## Selecting one of the crystals of four elements by its maximum atomic spin moment

We search 14 crystals of four elements for a maximum atomic spin moment of 0.89 μB, within 0.10 μB. Each candidate is calculated in turn with MS2 in VASP 6.6.1. The table below lists the volume per atom of each candidate from earlier calculations.

| candidate | structure | volume per atom (Å³) |
|---|---|---|
| MnGaSe2Cl | P2/m | 23.19 |
| Ba2MnWO6 | Fm-3m | 13.72 |
| Ba2NbRuO6 | P4/mmm | 13.47 |
| TaRuPb2O6 | P4/mmm | 12.89 |
| CoCuAu4Sn2 | I4mm | 16.98 |
| MnGaSe2I | P2/m | 27.03 |
| Ba2MnMoO6 | Fm-3m | 13.61 |
| CoRuSiGe | P4mm | 12.21 |
| Fe5Co3NiPt | P4mm | 11.66 |
| CoNiSiGe | P4mm | 11.58 |
| KNdMgHg | F-43m | 31.98 |
| BaSr2Ru3O9 | Cmmm | 12.43 |
| RbNdMgHg | F-43m | 34.32 |
| CoCu2SnS4 | Fmm2 | 19.33 |

In earlier results for crystals of four elements, volume per atom and maximum atomic spin moment mostly rise together. We pick candidates with this in mind.

1. The search begins with CoCuAu4Sn2. The calculated maximum atomic spin moment is 1.84 μB.
2. This is too high. A crystal with a smaller volume per atom is next: CoRuSiGe, with 12.21 Å³. It gives 1.00 μB.
3. The linear estimate for the volume per atom is about 11.59 Å³. CoNiSiGe comes closest among the remaining candidates, at 11.58 Å³. Result: 0.83 μB.

This meets the target of 0.89 μB. The search ends here.